The Fermi velocity of crystals of space group P3m1: locating a match

Which of 16 crystals of space group P3m1 has a Fermi velocity of 5.556 ×10⁵ m/s, within 0.200 ×10⁵ m/s? We calculate the Fermi velocity one candidate at a time with PBEsol in VASP 6.6.1. Earlier calculations supply the mean nearest-neighbour distance for all candidates. We list them in the table below.

| candidate | mean nearest-neighbour distance (Å) |
|---|---|
| PdPtPbSb | 2.74 |
| In2NiAu | 2.64 |
| CdHgSeO | 2.34 |
| CuHgO2 | 1.99 |
| TaRuN2 | 1.97 |
| EuSiSb2 | 2.70 |
| Al2CuPt | 2.53 |
| ZnSiSb2 | 2.58 |
| MnWAsP | 2.36 |
| ZrMoCN | 2.21 |
| NiCuSbAs | 2.46 |
| TiWCN | 2.16 |
| ZrTaCN | 2.26 |
| PdPtBiSb | 2.75 |
| NbWC | 2.13 |
| TiNbN | 2.10 |

For crystals of space group P3m1, earlier results link a larger mean nearest-neighbour distance mostly to a higher Fermi velocity. We pick candidates with this in mind. First we compute ZrTaCN and find a Fermi velocity of 2.928 ×10⁵ m/s. We need a larger mean nearest-neighbour distance and take ZnSiSb2, with 2.58 Å. It returns 4.282 ×10⁵ m/s. The result falls short of the target. Next comes PdPtBiSb, whose mean nearest-neighbour distance is larger at 2.75 Å, and it yields 7.233 ×10⁵ m/s. Fitting a straight line to the last two results places the target at a mean nearest-neighbour distance of about 2.65 Å. In2NiAu, at 2.64 Å, is the closest of those left, and its result is 5.585 ×10⁵ m/s. The result satisfies the target 5.556 ×10⁵ m/s, so the search ends here. It takes four runs.